**Dependence of the transverse strain of Na5In3O4 (Pmm2) on strain along [010] under uniaxial stress**

To locate the strain along [010] under uniaxial stress that brings the transverse strain of Na5In3O4 (Pmm2) to 0.333 % (tolerance 0.030 %), we carried out a series of PBE calculations with VASP. Calculations are available only at the following settings: -1, -0.5, +0.5 and +1 %.

An initial calculation at +1 % yields -0.316 %. Because a crystal that is stretched in one direction usually shrinks across it, a value that is too low indicates on which side the target lies. The next run was therefore made at -0.5 % and yielded 0.163 %. From a linear estimate based on the last two runs, the target should be reached near -1.03 %. The run at -1 %, the nearest available setting, gives 0.334 %. The result is within the tolerance, so no further runs were required.